**Search over strain along [0001] under uniaxial stress for a wanted uniaxial stress of AuPdSn2 (P-3m1)**

For AuPdSn2 (P-3m1), the strain along [0001] under uniaxial stress was sought at which the uniaxial stress equals 0.4 GPa, within 0.1 GPa. The answer was obtained from PET-OMat-S calculations in UPET. The settings at which runs are possible are limited to -1.5, -0.75, +0.75 and +1.5 %.

A value of −0.6 GPa was obtained from the first run, at −0.75 %. Because the result so far was too low and more stretching needs more tensile stress, +0.75 % was chosen next. It gave 0.4 GPa. The tolerance is met by this value, so the search was concluded.